# Search for a given effective hole mass in crystals that contain selenium

One candidate at a time, PBE+D3(BJ) runs in CP2K look for a crystal among 14 crystals that contain selenium with an effective hole mass of 0.963 mₑ, within 0.050 mₑ.

Each candidate's band gap, taken from earlier calculations:

```
candidate           band gap (eV)
Cd3TeSeS (Cm)               0.508
Cd5TeSe2S2 (I-4m2)          0.478
Sn5Se2S8 (P3m1)             0.654
Ge2Se3S (Cm)                0.737
GeSnSe2S2 (C2)              1.347
Al4SeS3 (P-6m2)             1.202
Cd2SeSO8 (Amm2)             2.014
Li3PSe2S2 (Fmm2)            2.200
Sn3SeS5 (R3)                0.775
GaInSe2 (Pm)                0.398
GaCu2BSe4 (I-4)             0.864
Li3PSe3S (Cm)               1.897
Na2Bi2SeO3 (Imm2)           1.532
MgZn2CdSe4 (Cm)             1.186
```

Earlier results for crystals that contain selenium show that a larger band gap mostly goes with a larger effective hole mass, which guides the choice. The search starts with GaCu2BSe4, which gives 0.339 mₑ. The result is too low. Next comes Na2Bi2SeO3, whose band gap is larger (1.532 eV). It gives 0.854 mₑ. Since the result falls short of the target, the next candidate is chosen with a larger band gap. This is Li3PSe3S, with a band gap of 1.897 eV, and its calculation yields 0.928 mₑ. The result meets the target of 0.963 mₑ, which ends the search with this crystal.